A search was made for the biaxial strain in the (001) plane at which the volume per atom of NiSi (Pnma) equals 11.89 Å³ to within 0.03 Å³, using MACE-MPA-0 as implemented in MACE 0.3.16. Only the settings -2.4, -1.2, 0, +1.2 and +2.4 % can be examined, as the runs are restricted to these values.

The value obtained at -1.2 %, the starting point, is 11.94 Å³.
It is known that stretching a crystal usually gives it more volume. As the result so far was too high, the search continued with -2.4 %, yielding 11.81 Å³.
The search thus closes without a match. The results at -2.4 % and -1.2 % lie on either side of the target of 11.89 Å³, with -1.2 % the nearer at 11.94 Å³, but neither is within the tolerance. Joining the two results by a straight line puts the target at approximately -1.7 %.